### Which of the crystals that contain tin has the wanted minimum optical phonon frequency

We are looking for a crystal among 10 crystals that contain tin whose minimum optical phonon frequency is 120.3 cm⁻¹, give or take 4.0 cm⁻¹. Each candidate is calculated separately with GFN1-xTB in tblite 0.8.0.

Here are the bulk moduli of the candidates, all from earlier calculations.

| candidate | structure | bulk modulus (GPa) |
|---|---|---|
| SiSn | P-6m2 | 69.11 |
| Si3Sn | Fmm2 | 75.98 |
| Si2GeSn3 | P3m1 | 67.50 |
| Si7GeSn4 | Pm | 73.02 |
| Si7SnC8 | F-43m | 197.57 |
| Si8GeSn | R3m | 78.07 |
| SiGe4Sn5 | Cm | 65.01 |
| Si5SnC4 | R3m | 172.57 |
| Ge4Sn | I-4m2 | 67.58 |
| Si3Ge5Sn2 | Imm2 | 73.29 |

For crystals that contain tin, earlier results suggest that the bulk modulus and the minimum optical phonon frequency rise together: a higher bulk modulus mostly means a higher minimum optical phonon frequency. The choice of candidate follows this rule.

The search begins with SiSn. Its minimum optical phonon frequency is 42.8 cm⁻¹. Too low. We pick Si5SnC4, whose bulk modulus is higher at 172.57 GPa, and obtain 72.6 cm⁻¹. We are below the target. The next crystal, Si7SnC8, has a higher bulk modulus (197.57 GPa) and gives 151.3 cm⁻¹. After three runs, the search ends without a match. Going by the results so far and the rule we used to choose candidates, the crystal we want should have a bulk modulus between 172.57 GPa and 197.57 GPa, but none of the untried candidates falls in that range. The closest result was the one for Si7SnC8, at 151.3 cm⁻¹.